The question addressed was which of 15 crystals that contain silicon attains a maximum zone-centre phonon frequency without LO shift of 605.7 cm⁻¹, within 20.0 cm⁻¹. The maximum zone-centre phonon frequency without LO shift was calculated successively for single candidates, using PET-MAD-S 1.6 with UPET 0.3.1.

From earlier calculations, the following values of mean nearest-neighbour distance are available for the candidates.

<table>
<tr><th>candidate</th><th>structure</th><th>mean nearest-neighbour distance (Å)</th></tr>
<tr><td>TaSi4C5</td><td>R3m</td><td>1.9087</td></tr>
<tr><td>CaSiF6</td><td>Fm-3m</td><td>1.7619</td></tr>
<tr><td>W5Si7Ge3</td><td>Fmm2</td><td>2.6003</td></tr>
<tr><td>TiNbSiC</td><td>R3m</td><td>2.2799</td></tr>
<tr><td>MgSiAs2</td><td>R-3m</td><td>2.6032</td></tr>
<tr><td>Si5GeN8</td><td>Pm</td><td>1.7367</td></tr>
<tr><td>Ta2W2Si5Ge3</td><td>Pm</td><td>2.6388</td></tr>
<tr><td>TaW3Si8</td><td>C2/m</td><td>2.6076</td></tr>
<tr><td>SiGeO4</td><td>I4_1md</td><td>1.7819</td></tr>
<tr><td>VWSiC</td><td>Pmm2</td><td>2.2255</td></tr>
<tr><td>ZrTiSi2</td><td>Cmmm</td><td>2.6491</td></tr>
<tr><td>Zr2HfNbSi4</td><td>Pmmm</td><td>2.6755</td></tr>
<tr><td>ZrTiMoSi6</td><td>P2</td><td>2.5429</td></tr>
<tr><td>ZrTa7Si8</td><td>Pmmm</td><td>2.5858</td></tr>
<tr><td>Ti3W2MoSi3</td><td>I4mm</td><td>2.6389</td></tr>
</table>

The selection is guided by earlier results for crystals that contain silicon, in which a larger mean nearest-neighbour distance mostly went with a lower maximum zone-centre phonon frequency without LO shift. The search was started with Ta2W2Si5Ge3. Its maximum zone-centre phonon frequency without LO shift was found to be 371.0 cm⁻¹. The value falls short of the target. Accordingly, TiNbSiC, whose mean nearest-neighbour distance is smaller at 2.2799 Å, was calculated next and yielded 639.3 cm⁻¹. A result above the target was obtained, so ZrTiMoSi6 was selected, having a larger mean nearest-neighbour distance of 2.5429 Å. The calculation gave 391.1 cm⁻¹. The search was stopped after three runs. As follows from the results collected and the rule applied, the wanted crystal should have a mean nearest-neighbour distance between 2.2799 Å and 2.5429 Å. No candidate in this interval remains to be tried. Of the values obtained, 639.3 cm⁻¹ for TiNbSiC came closest to 605.7 cm⁻¹.